Our task is to locate the share of Ti replaced by Sc that brings the transverse speed of sound of Ti (hcp) to 3.305 km/s, within 0.006 km/s, by means of PBEsol calculations in VASP 6.6.1. The search is restricted to the settings at which runs can be performed, namely 0, 50, 87.5 and 100 %.

The calculation at 0 %, our starting point, gives 3.077 km/s.

The first run was placed at one end of the range of settings, and its result came out too low. Only settings on one side are left to try, so the search moves to 87.5 %, which gives 3.286 km/s.

A straight line through the last two runs reaches the target at about 95 %. The nearest available setting is 100 %, which gives 3.302 km/s.

This value is close enough to 3.305 km/s, and the search is complete after three runs.

The table that follows records each of the preceding runs, listed in the order in which they were carried out.

```
share replaced (%),transverse speed of sound (km/s)
0,3.077
87.5,3.286
100,3.302
```